The question addressed here was at which biaxial strain in the (0001) plane the density of AlN (wurtzite) would equal 3.292 g/cm³ to within 0.007 g/cm³. It was answered with r2SCAN calculations in the unnamed plane-wave code. The grid of settings comprised -0.75, 0, +0.75 and +1.5 % only.

Starting at +1.5 %, we obtained 3.203 g/cm³.

The run so far had given a value that was too low. The next setting, 0 %, was taken on the side indicated because stretching a crystal usually lowers its density. It yielded 3.271 g/cm³.

The straight line through the previous two runs crossed the target at about −0.46 %. At −0.75 %, the setting nearest to this, the value was 3.308 g/cm³.

No available setting reproduced the target of 3.292 g/cm³ within the tolerance. It lay between the results for the neighbouring settings −0.75 % and 0 %. The better of these was −0.75 %, with 3.308 g/cm³, and a straight line through both results crossed the target at approximately −0.43 %.